### Screening crystals of space group P31m by formation energy

The question is which of 9 crystals of space group P31m has a formation energy of −1.1087 eV/atom, within 0.0100 eV/atom. The formation energy is calculated with PBEsol in VASP, one candidate at a time.

Each candidate has a known volume per atom from previous calculations. The table shows these values.

| candidate | volume per atom (Å³) |
|---|---|
| Sc2AlGa3N6 | 12.1 |
| Ga6AsN5 | 12.8 |
| Al5GaP6 | 20.4 |
| CdHg5Se6 | 28.9 |
| Zn6Te5O | 24.5 |
| Al5GaSb6 | 29.2 |
| B6SbP5 | 12.4 |
| Al5GaAs6 | 22.9 |
| Al6SbAs3P2 | 23.0 |

For crystals of space group P31m, earlier data link volume per atom and formation energy. A larger volume per atom mostly comes with a higher formation energy. The search follows this link.

Candidate one is Zn6Te5O. Its calculated formation energy is −0.4989 eV/atom. The value exceeds the target. The search moves to a smaller volume per atom. B6SbP5 has 12.4 Å³ and gives −0.2501 eV/atom. This goes against the rule of thumb. B6SbP5 moved the result away from the target. Factors other than the volume per atom play a part. Since the value is too high, a smaller volume per atom is looked for. Sc2AlGa3N6 (12.1 Å³) is chosen and gives −1.1042 eV/atom. The search is complete after three runs. This crystal meets the target.